Let's search 14 crystals of space group P-6m2 for one whose elastic constant C33 comes to 521 GPa, within 20 GPa, calculating one candidate at a time with MACE-MPA-0 in MACE.

The table below lists the mean nearest-neighbour distance of each candidate, known from earlier calculations.

```
candidate   mean nearest-neighbour distance (Å)
Mn2TeSe                                   2.758
NiRu5                                     2.618
InCo4Bi                                   2.493
SiC                                       1.772
Pd4GeSn                                   2.659
TiMo3C4                                   2.182
Zr6AlSiC4                                 2.405
TiAl6Co                                   2.498
ScGaIn2O6                                 2.056
ScTaNO                                    2.190
Cr3Fe3Ge2                                 2.451
WMo3N4                                    2.159
VCo2Pt2Ge                                 2.450
LiLa2ZnTl2                                3.042
```

We can lean on earlier results here. For crystals of space group P-6m2, a larger mean nearest-neighbour distance mostly comes with a lower elastic constant C33.

Our first calculation is for VCo2Pt2Ge, which comes to 299 GPa. This undershoots. The search turns to WMo3N4, whose mean nearest-neighbour distance is smaller at 2.159 Å. The result is 871 GPa. A linear estimate from the last two results suggests a mean nearest-neighbour distance of roughly 2.337 Å. The nearest remaining candidate is Zr6AlSiC4, with 2.405 Å, and it gives 316 GPa. If the change between the last two results were linear, the target would sit at a mean nearest-neighbour distance of about 2.314 Å. Among those left, ScTaNO is closest at 2.190 Å. It gives 519 GPa. This is the crystal that meets 521 GPa, and we stop.